Using Vashishta in LAMMPS, we will search for the biaxial strain in the (001) plane at which the in-plane stress of SiO2 (P1) comes to 0.470 GPa, allowing a deviation of 0.050 GPa. You cannot pick any value you like here. Runs are possible at -1, -0.5, +0.5 and +1 %, and at no other settings.

As a first run, we take -1 %. This gives -0.515 GPa. So far the value is too low. Since more stretching needs more tensile stress, the next setting should lie on the side this points to, so we try +0.5 %. It gives 0.258 GPa. Using a straight line through the two latest results, the estimate is about +0.91 %. The closest setting we can use is +1 %, and it yields 0.498 GPa. That is within the tolerance of the target, so the search is finished.